# Finding the biaxial strain in the (001) plane that gives C (diamond) a chosen strain normal to the plane

I tried to determine the biaxial strain in the (001) plane at which C (diamond) reaches a strain normal to the plane of 0.8 %, allowing a deviation of 0.1 %. All runs were done with PBEsol in VASP 6.6.1. Runs were possible only at -3, -1.5, +1.5 and +3 %, so I had to choose from these values.

At +3 %, where I began, the value came out as −0.8 %. Because a crystal that is stretched in a plane usually gets thinner across it, and my value was too low, I tried −1.5 % next and obtained 0.4 %. A straight line through the last two runs reaches the target at about −3.0 %. The nearest setting I could use was −3 %, and it gave 0.8 %. That is close enough to the target of 0.8 %, and the search ended after three runs.

I have collected every run in the following table, keeping the order in which they were done.

| strain (%) | normal strain (%) |
|---|---|
| 3 | −0.8 |
| −1.5 | 0.4 |
| −3 | 0.8 |